## Screening crystals that contain calcium by effective hole mass

Among 8 crystals that contain calcium, the aim was to find one whose effective hole mass is 1.7 mₑ, give or take 0.1 mₑ. Each candidate was calculated in turn with r2SCAN+D3(BJ), using VASP.

From earlier calculations, the minimum direct gap of each candidate is as follows:

```
candidate   structure  minimum direct gap (eV)
Na2CaH2Cl2     P4/mmm                      3.2
CaPbF4         P4/nmm                      4.7
SrCaBr4        P4/nmm                      4.2
Ca2AuP        Heusler                      0.7
Ca2PbO4          Pbam                      2.2
CaH2O2          P-3m1                      5.0
CaMg2Bi2        P-3m1                      1.2
RbCa2AsSe       I-4m2                      1.1
```

Among crystals that contain calcium, a larger minimum direct gap usually goes with a larger effective hole mass, at least in earlier results. That steered which candidates I picked.

1. The search began with RbCa2AsSe, giving 1.3 mₑ.
2. With the result too low, I turned to Ca2PbO4, which has a larger minimum direct gap (2.2 eV), and obtained 1.8 mₑ.

This crystal fits the target, so no further candidates needed checking.